Objective: the strain along [100] under uniaxial stress at which MgVO2 (C2/m) has a volume per atom of 9.29 Å³, to within 0.01 Å³. Method: PBEsol as implemented in the unnamed plane-wave code. Calculations are available only at the following settings: -1, 0, +1 and +2 %.

The first setting, +1 %, yields 9.34 Å³. The current value is too high. Since stretching a crystal usually gives it more volume, the next run uses 0 % and gives 9.29 Å³. This meets the target of 9.29 Å³ within tolerance, and the search stops.